Searching crystals of space group P-3m1 for a wanted net spin moment per atom

The goal is a net spin moment per atom of 0.873 μB, within 0.080 μB. The candidates are 8 crystals of space group P-3m1. We compute them one by one using PBEsol in Quantum ESPRESSO. The atoms were not relaxed in these runs. That step had been done before, with PBE.

Earlier calculations already give the density of states near the Fermi level for each candidate. The table shows them.

| candidate | DOS within 0.2 eV of the Fermi level (states/eV per atom) |
|---|---|
| CdCu2SiO4 | 0.46 |
| CoAg | 0.59 |
| HfCdCu2O4 | 0.45 |
| CoCu | 0.53 |
| ZnCu2SiO4 | 0.37 |
| FeCo2 | 0.99 |
| FeNi5 | 1.98 |
| Cr2TeSe | 0.56 |

Among crystals of space group P-3m1, earlier results link the two properties. A higher density of states near the Fermi level mostly comes with a larger net spin moment per atom. That guides the next choice.

First up is ZnCu2SiO4, which gives 0.001 μB. The value is below the target. Next comes a crystal with a higher density of states near the Fermi level: FeCo2, at 0.99 states/eV per atom. Its result is 1.978 μB. Use the last two results for a linear estimate. It gives a density of states near the Fermi level near 0.64 states/eV per atom. The best match left is CoAg, at 0.59 states/eV per atom, which gives 0.862 μB. That is close enough to the target. This crystal is the one, and it took three runs to find.